The biaxial strain in its plane at which NiO (single layer) reaches a given maximum atomic spin moment

Search for the biaxial strain in its plane that brings the maximum atomic spin moment of NiO (single layer) to 1.030 μB, within 0.007 μB. The values are calculated with PBE in CP2K 2026.2. The calculations can be done at -2, -1, 0, +1 and +2 % and at no other setting.

The search begins at 0 %, with a result of 1.015 μB. Too low. A single run cannot tell which way to go. The next run is at -2 %: 0.932 μB. Wrong direction. So +2 %, on the other side, is next. Result: 1.075 μB. From the last two runs, a straight line puts the target at about +0.7 %. At +1 % the value is 1.035 μB. This lies within the tolerance. The search ends.